Searching among crystals of space group P-4m2 for a target maximum zone-centre phonon frequency without LO shift

The question in this part is which of 14 crystals of space group P-4m2 has a maximum zone-centre phonon frequency without LO shift of 748 cm⁻¹, within 20 cm⁻¹, where the maximum zone-centre phonon frequency without LO shift is calculated for one candidate at a time with LDA in SIESTA 5.4.2.

Earlier calculations provide the mean nearest-neighbour distance of all the candidates, and these values are collected in the following table.

```
candidate    mean nearest-neighbour distance (Å)
MoSnS4                                      2.53
GaAlSb2                                     2.64
MoSiC2                                      1.93
YGaN2                                       2.05
GeSnPb2                                     2.79
In3AuP2Te2                                  2.61
SiPbC2                                      2.00
Ge3Sn                                       2.52
AlTlSb2                                     2.72
GaInAs2                                     2.51
SnPbC2                                      2.21
InAlSb2                                     2.70
In3AgAs2Se2                                 2.61
GePbC2                                      2.07
```

Among crystals of space group P-4m2, previous results suggest that when the mean nearest-neighbour distance is larger, the maximum zone-centre phonon frequency without LO shift is mostly lower, so this relation was used to select candidates.

Starting with In3AuP2Te2, the maximum zone-centre phonon frequency without LO shift comes out as 308 cm⁻¹.

As this is too low, a crystal with a smaller mean nearest-neighbour distance was needed, so MoSiC2 (mean nearest-neighbour distance of 1.93 Å) came next and gave 736 cm⁻¹.

This meets the target of 748 cm⁻¹ within the tolerance, so the search ends with this crystal after two runs.